The longitudinal speed of sound across crystals of four elements: a search for a set value

The task is to find which of 13 crystals of four elements has a longitudinal speed of sound of 5.763 km/s, within 0.100 km/s. The longitudinal speed of sound is calculated for one candidate at a time with PET-OMat-S in UPET 0.3.1. The candidates and their volume per atom, known from earlier calculations, are as follows.

| candidate | structure | volume per atom (Å³) |
|---|---|---|
| Al4CoNiPt2 | I4mm | 13.4 |
| RbKCu2F6 | Fm-3m | 13.9 |
| CdPb3Se2S2 | R3m | 26.8 |
| Al6Ni3PtRu2 | Cm | 13.0 |
| Sc3AlGa4S12 | R3 | 19.8 |
| Al6Cu3PtRu2 | P4/mmm | 13.6 |
| TaNbAsP | Imm2 | 16.9 |
| AlGa2In2As5 | Cm | 25.9 |
| AlIn6As2P5 | R3m | 26.5 |
| V2Mo2Si7Ge | Cm | 13.5 |
| Cd2CuAg3I8 | C2 | 38.8 |
| ZnCd9Hg2S12 | Cm | 25.8 |
| Ni2PtSi2Ge | Pm | 13.3 |

Earlier results for crystals of four elements show that those with a larger volume per atom mostly have a lower longitudinal speed of sound. This guides the choice of candidates.

The first candidate is Cd2CuAg3I8, with a calculated longitudinal speed of sound of 1.959 km/s.

As the result lies below the target, TaNbAsP is chosen next for its smaller volume per atom of 16.9 Å³. It yields 5.814 km/s.

This meets the target within the tolerance, and the crystal sought is thus identified.